The task is to find the biaxial strain in the (001) plane at which AlBN2 (Pca2_1) has a density of 3.39 g/cm³, allowing a deviation of 0.01 g/cm³. To do so, we perform calculations with PBEsol in VASP 6.6.1. In the present case, a calculation can be run at -3, -1.5, 0, +1.5 and +3 % only.

A first calculation is made at 0 %. The result is 3.49 g/cm³. The value so far is too high. We know that stretching a crystal usually lowers its density, so the next setting to try is +3 %. It gives 3.38 g/cm³. With this result the target is met within the tolerance. In total the search required two runs. If we interpolate between the results, we find that exactly 3.39 g/cm³ would be obtained at approximately +2.73 %.